Biaxial strain in the (10-10) plane as a handle on the density of ZnS (P6_3mc)

I looked for the biaxial strain in the (10-10) plane that brings the density of ZnS (P6_3mc) to 4.157 g/cm³, within 0.005 g/cm³, using PBEsol in VASP. Runs are limited to -1, -0.5, 0, +0.5 and +1 %, and no other settings are available.

The first run, at 0 %, gives 4.206 g/cm³.

The current value is too high, and stretching a crystal usually lowers its density. That makes +1 % the sensible next step. It gave 4.156 g/cm³.

This one is inside the tolerance, which ends the search.

Interpolated between the runs, the setting for exactly 4.157 g/cm³ is about +0.980 %.